Biaxial strain in the (001) plane as a control parameter for the volume per atom of ZrHf3TiN5 (Imm2)

Calculations at the PBE level with VASP 6.6.1 were used to find the biaxial strain in the (001) plane for which the volume per atom of ZrHf3TiN5 (Imm2) equals 11.65 Å³ to within 0.02 Å³. Only the settings -1.5, -0.75, 0, +0.75 and +1.5 % could be sampled in the calculations.

At 0 %, a value of 11.41 Å³ was obtained. The value obtained so far was too low. Since stretching a crystal usually gives it more volume, the search moved to +1.5 %, which gave 11.64 Å³. With this value, the target is reproduced within the tolerance, and the search was terminated.